This section records a search among 8 crystals that contain tellurium for one with a minimum direct gap of 0.572 eV, within 0.040 eV. Each candidate was calculated in turn with RPBE+D3 in GPAW 26.7.0. All calculations start from structures that I relaxed earlier with PBE.

Below, each candidate is listed with its known mean atomic mass.

\begin{tabular}{lr}
\hline
candidate & mean atomic mass (u) \\
\hline
CaZnCdTe3 (P3m1) & 100.11 \\
ZnBeCdTe3 (P3m1) & 94.93 \\
MgZnCdTe3 (P3m1) & 97.48 \\
Sb2Te2Se (Cm) & 115.54 \\
ZnCdHgTe3 (P3m1) & 126.86 \\
MgHgTeSe (Pmm2) & 107.87 \\
ZnTe (zinc blende) & 96.49 \\
CdTe (zinc blende) & 120.00 \\
\hline
\end{tabular}

I relied on a trend seen in earlier results for crystals that contain tellurium: where the mean atomic mass is higher, the minimum direct gap mostly falls.

I started with CaZnCdTe3, which gives 0.980 eV. Too high, so I looked for a higher mean atomic mass and took Sb2Te2Se (115.54 u). The result is 0.230 eV. The linear estimate from the last two results is a mean atomic mass of about 108.50 u. Among the remaining crystals, MgHgTeSe with 107.87 u is nearest, and its result is 0.571 eV. This crystal is the one I was looking for.